I used r2SCAN+D4 in the unnamed code to find which of 11 crystals that contain tellurium reaches a mean nearest-neighbour distance of 2.33 Å. The tolerance was 0.02 Å, and each run covered one candidate.

The mean atomic mass is already known for each candidate. Here it is:

| candidate | structure | mean atomic mass (u) |
|---|---|---|
| In2TeS | R3m | 97.3 |
| TeH3C4 | P2_1/c | 22.3 |
| Al2TeS2 | I4_1md | 49.1 |
| BeTe | zinc blende | 68.3 |
| Zn4Cd4TeSe3S4 | Pm | 75.2 |
| MgCdTe2 | Pmc2_1 | 98.0 |
| Sb4Te3S3 | C2/m | 96.6 |
| Bi2Te2S | R-3m | 141.0 |
| ZnCdTe2 | Pmc2_1 | 108.2 |
| In6TeSe2S3 | Cm | 89.2 |
| CuAgAs2Te2 | Pmn2_1 | 96.1 |

I went by a trend seen in earlier results for crystals that contain tellurium. Those with a higher mean atomic mass mostly have a larger mean nearest-neighbour distance. The search began with Bi2Te2S. That gives 3.02 Å. The value is too high. Next came CuAgAs2Te2, with a lower mean atomic mass of 96.1 u. That gives 2.49 Å. A straight line through the last two points suggests a mean atomic mass of about 82.5 u. So I took In6TeSe2S3, at 89.2 u, the closest remaining match. That gives 2.60 Å. In6TeSe2S3 took the result further from the target. That shows the mean atomic mass is only a rough guide. Since the value exceeds the target, the search moves to a lower mean atomic mass and takes BeTe (68.3 u). Its result is 2.44 Å. The linear estimate from the last two results points to a mean atomic mass near 53.9 u. The closest remaining candidate is Al2TeS2, with 49.1 u. Its result is 2.33 Å. That settles it, after five runs in total.